# Finding the share of Cd replaced by Zn that gives NaLaCd4P4 (P2/m) a chosen lattice parameter b

The question here is at which share of Cd replaced by Zn the lattice parameter b of NaLaCd4P4 (P2/m) reaches 4.0189 Å, within 0.0100 Å. We answer it with PBEsol calculations in VASP. For this question the available settings are 0, 25, 50, 75 and 100 %. Intermediate values cannot be run.

At 0 %, the first calculation gives 4.2868 Å. Because the first run already sat at the end of the range and came out too high, every remaining setting lies on one side of it. We therefore continued with 50 % and obtained 4.1574 Å. We need to go further in the same direction, and 75 % gives 4.0975 Å.

The last step went the right way but not far enough, so we go on to 100 %. It gives 4.0179 Å. The result lies within the tolerance, which completes the search after four runs. Interpolation between the runs puts exactly 4.0189 Å at roughly 99.7 %.